The question here is at which biaxial strain in the (001) plane the density of GaP (zinc blende) reaches 3.94 g/cm³, within 0.01 g/cm³. We answer it with PBEsol calculations in SIESTA 5.4.2. Runs can only be done at the following settings: 0, +1.2, +2.4 and +3.6 %.

The first result, at 0 %, is 4.09 g/cm³.

Given that stretching a crystal usually lowers its density, and with the last value too high, the search moves on to +2.4 %. That run gives 3.99 g/cm³.

From a straight line through the last two points, the target should be at roughly +3.6 %. At +3.6 %, the nearest setting, we get 3.94 g/cm³.

This is close enough to the target of 3.94 g/cm³, which ends the search after three runs.